## Locating a chosen formation energy among crystals of four elements

We ask which of 13 crystals of four elements has a formation energy of -2.6766 eV/atom, within 0.1000 eV/atom. We compute the formation energy for one candidate at a time with LDA in CP2K.

Known values of the mean nearest-neighbour distance, from earlier calculations, are listed for each candidate in the table.

| candidate | structure | mean nearest-neighbour distance (Å) |
|---|---|---|
| AlGaBAs3 | Cm | 2.1843 |
| InGeSb3Te7 | P3m1 | 2.9669 |
| In4B2As3P3 | Cm | 2.1936 |
| ScIn2SbP2 | P-6m2 | 2.6466 |
| TiAl2PbO6 | P-3m1 | 1.8906 |
| AlGa3SbN3 | Pmm2 | 2.0123 |
| La2ZnSnO6 | R-3 | 2.1005 |
| MgAg2SiSe4 | I-42m | 2.3977 |
| YInCu2O4 | C2/m | 1.9035 |
| InFeH2S4 | Amm2 | 1.9306 |
| AlAgSb2Se5 | P3m1 | 2.7033 |
| YAl2InN4 | C2/m | 2.1049 |
| AlGaPN | Pmn2_1 | 2.0079 |

Among crystals of four elements, those with a larger mean nearest-neighbour distance mostly have a higher formation energy, according to earlier results. The search uses this trend.

1. The search begins with AlGaPN. Its formation energy is -0.5982 eV/atom.
2. This exceeds the target. The next candidate has a smaller mean nearest-neighbour distance. We choose TiAl2PbO6, with 1.8906 Å, which yields -2.6652 eV/atom.

With this result inside the tolerance, the search identifies this crystal and stops.